# What biaxial strain in the (110) plane brings the refractive index at 589 nm of CdGeP2 (I-42d) to a target value

To find the biaxial strain in the (110) plane at which the refractive index at 589 nm of CdGeP2 (I-42d) comes to 4.13 (within 0.02), I ran PBEsol calculations in GPAW 26.7.0. Runs were only possible at 0, +0.8, +1.6 and +2.4 %, so the answer is limited to those points.

First try: 0 %, which gives 4.31. With the first run at the end of the range already too high, the search could only move one way. Running +1.6 % gave 4.09. Since 0 % and +1.6 % bracket the target, I tried +0.8 %, which lies between them, and got 4.20. No setting hits the target. The target of 4.13 lies between the results for +0.8 % and +1.6 %, two neighbouring settings, but neither is within tolerance. The closest is +1.6 % at 4.09, and a straight line between the two results reaches the target at about +1.31 %.